One of 12 crystals of space group P1 with a transverse speed of sound of 1.4 km/s, within a tolerance of 0.1 km/s, is sought. The candidates are calculated in turn with MACE-MPA-0, using MACE. Earlier calculations provide the mean nearest-neighbour distance for every candidate. These values are collected in the following table.

<table>
<tr><th>candidate</th><th>mean nearest-neighbour distance (Å)</th></tr>
<tr><td>Na7LiB4O10</td><td>1.713</td></tr>
<tr><td>Mg3ZnCd4O8</td><td>2.051</td></tr>
<tr><td>Mg2WMoH4O10</td><td>1.557</td></tr>
<tr><td>SiGeSO3</td><td>1.745</td></tr>
<tr><td>Ta4Nb2C2N</td><td>2.174</td></tr>
<tr><td>AlCd2AgTe4</td><td>2.724</td></tr>
<tr><td>MgZnCd2O4</td><td>2.052</td></tr>
<tr><td>Rb3KSn2I12</td><td>3.100</td></tr>
<tr><td>AlInSO2</td><td>1.972</td></tr>
<tr><td>MgHf2CdFe4Re4</td><td>2.647</td></tr>
<tr><td>Si22SnC</td><td>2.284</td></tr>
<tr><td>SiGeS3O</td><td>1.928</td></tr>
</table>

Among crystals of space group P1, earlier results indicate that the transverse speed of sound is mostly lower where the mean nearest-neighbour distance is larger. The candidates are selected with this in mind.

1. The search begins with Na7LiB4O10, and its transverse speed of sound is found to be 2.8 km/s.
2. This result is too high, so a crystal with a larger mean nearest-neighbour distance is taken next: MgHf2CdFe4Re4, with a mean nearest-neighbour distance of 2.647 Å. It gives 2.3 km/s.
3. The value is too high. The next candidate is therefore Rb3KSn2I12, whose mean nearest-neighbour distance is larger, at 3.100 Å, and for which 0.7 km/s is obtained.
4. A straight line through the last two points meets the target at a mean nearest-neighbour distance of about 2.902 Å. The candidate nearest to this among those left is AlCd2AgTe4 (2.724 Å), which gives 1.4 km/s.

The target of 1.4 km/s is met within the tolerance, and the search among the crystals ends here.